## Finding the share of Si replaced by Al that gives Si4GeC3 (P-43m) a chosen lattice parameter a

The aim is to find the share of Si replaced by Al at which Si4GeC3 (P-43m) has a lattice parameter a of 4.6794 Å, within 0.0010 Å. The runs use MACE-MPA-0 in MACE. Runs can be made at 0, 6.25, 12.5 and 25 % only.

The search starts at 25 %. This gives 4.7070 Å.

A result that is too high at an extreme setting leaves settings on one side only. The search therefore continued with 6.25 %. This run gave 4.6862 Å.

The last two runs define a straight line. It meets the target at about 0.1 %. The next run is at 0 %, the nearest setting. The result is 4.6791 Å.

This is within the tolerance, and the search ended.